Among 9 crystals that contain aluminium, a crystal with a Young's modulus of 109.99 GPa, to within 4.00 GPa, was sought. Candidates were calculated one after another with PET-OMAD-S, using UPET.

The table below gives the formation energy of every candidate, as known from previous calculations.

| candidate | formation energy (eV/atom) |
|---|---|
| AlGa4P5 (R3m) | -0.435 |
| YAl6GaN8 (Pm) | -1.302 |
| AlGa2As2P (Imm2) | -0.384 |
| Al2In2SbP3 (Cmm2) | -0.262 |
| LuYAl6 (P4/mmm) | -0.409 |
| NbAl5 (R-3c) | -0.242 |
| Al5GaAs5P (Pm) | -0.430 |
| Sc6AlGa3N10 (Amm2) | -1.367 |
| ScAl2InN4 (I-4) | -1.140 |

For crystals that contain aluminium, previous results indicated that the formation energy and the Young's modulus mostly moved in opposite directions, those with a higher formation energy having a lower Young's modulus. This informed the selection. The search began with YAl6GaN8, which gave a Young's modulus of 196.52 GPa. Being too high, the result led to the choice of ScAl2InN4, a crystal with a higher formation energy of -1.140 eV/atom, which yielded 173.40 GPa. To lower the result, a candidate with a higher formation energy was selected, namely Al5GaAs5P (-0.430 eV/atom). It gave 94.23 GPa. To raise the result, a candidate with a lower formation energy was selected, namely AlGa4P5 (-0.435 eV/atom). It gave 111.98 GPa. The value agreed with the target of 109.99 GPa, so this crystal was taken as the one sought.